## Searching crystals that contain zirconium for a given mean nearest-neighbour distance

Using PBEsol in VASP 6.6.1, I calculate the mean nearest-neighbour distance of one candidate at a time until one of 11 crystals that contain zirconium reaches 2.241 Å, within 0.020 Å. As a guide, here is the known mean atomic mass of each candidate.

| candidate | structure | mean atomic mass (u) |
|---|---|---|
| Zr3VC2N2 | R3m | 47.08 |
| ZrPtSn2S8 | C2/m | 65.02 |
| ZrNb3C4 | Pmmm | 52.25 |
| Na2CaZrO4 | P1 | 30.16 |
| Zr2HfMoB8 | Pmmm | 45.28 |
| Ca3ZrTi2O9 | P-3m1 | 30.08 |
| ScZrMnCo | P4mm | 62.51 |
| Zr2N | Pnnm | 65.48 |
| Zr2MoC | P6_3/mmc | 72.60 |
| ZrTi5C2N2 | C2 | 38.26 |
| MgZrNi2Sb2 | R3m | 79.41 |

Earlier results on crystals that contain zirconium link a higher mean atomic mass to a larger mean nearest-neighbour distance in most cases, and I rely on that when picking candidates.

For ScZrMnCo, the first crystal I calculate, the result is 2.693 Å. The result lies above the target. Next I take Ca3ZrTi2O9, with a lower mean atomic mass of 30.08 u, and obtain 2.052 Å. The linear estimate from the last two results is a mean atomic mass of about 39.64 u. Among the remaining crystals, ZrTi5C2N2 with 38.26 u is nearest, and its result is 2.095 Å. Too low, so the next candidate should have a higher mean atomic mass. I pick Zr3VC2N2, with 47.08 u, which gives 2.219 Å. Since the value is too low, I choose a crystal with a higher mean atomic mass, namely ZrNb3C4 at 52.25 u. Its result is 2.232 Å. That matches the target of 2.241 Å, and I stop after five runs.